We want the pressure at which InN (wurtzite) has a longitudinal speed of sound of 5.53 km/s, within 0.01 km/s. The calculations for this are done with PBEsol in Quantum ESPRESSO. Only the settings 0, 1.5, 3 and 4.5 GPa can be used for the runs, so we have to pick from this list.

The calculation at 3 GPa comes first and gives 5.57 km/s. That is too high, and one run alone does not tell us which way to go, so we make a second run at 4.5 GPa. It gives 5.62 km/s. If we draw a straight line through the last two results, it hits the target at about 1.8 GPa. We run the nearest available setting, 1.5 GPa, and get 5.53 km/s. This result is within the tolerance, and we are done after three runs.

For an overview, the following table collects all the runs in the order they were carried out.

```
pressure (GPa)  longitudinal speed of sound (km/s)
3                                             5.57
4.5                                           5.62
1.5                                           5.53
```